The task is to find which of 11 crystals that contain phosphorus has a maximum zone-centre phonon frequency without LO shift of 168.7 cm⁻¹, give or take 20.0 cm⁻¹. Each candidate is calculated in turn with PET-OMAD-S, using UPET. Here is the bulk modulus for each candidate, as found in earlier calculations.

```
candidate           bulk modulus (GPa)
Al2PN (R-3m)                     157.7
K3P (P6_3/mmc)                    14.2
Sc3Al3Ga2P8 (Cmm2)                74.9
In6SbP5 (Cm)                      59.3
In2PN (P3m1)                      85.1
Al5AsP4 (Imm2)                    79.4
Ga2BP3 (Cc)                      100.2
Li2CuP (P6_3/mmc)                 62.1
Cu6AsP (P4/mmm)                  137.0
Ga6Sb3AsP2 (Pmm2)                 58.8
HfMoPC (P3m1)                    211.8
```

Previous results for crystals that contain phosphorus point to a pattern. Those with a higher bulk modulus tend to have a higher maximum zone-centre phonon frequency without LO shift, and this pattern steers the search.

Starting with HfMoPC, we find a maximum zone-centre phonon frequency without LO shift of 602.7 cm⁻¹. The last result lies above the target, which calls for a lower bulk modulus. The candidate Ga6Sb3AsP2, at 58.8 GPa, yields 325.4 cm⁻¹. This is too high, so the next candidate should have a lower bulk modulus: K3P, with 14.2 GPa. It gives 166.7 cm⁻¹. This result is within the tolerance, and so this crystal is the answer to the search.